The aim is to find the strain along [110] under uniaxial stress at which the density of Mg2ZnCdO4 (P4/mmm) reaches 5.42 g/cm³, within 0.01 g/cm³. This is determined by calculations with PET-OMat-S in UPET. Calculations can be carried out only at the following settings: -2, -1, 0, +1 and +2 %.

At 0 %, the first run yields 5.44 g/cm³. At this stage the result was too high. It is known that stretching a crystal usually lowers its density. Accordingly, the search moved to +1 %, where the calculated value was 5.42 g/cm³. This satisfies the tolerance. In total the search comprised two runs.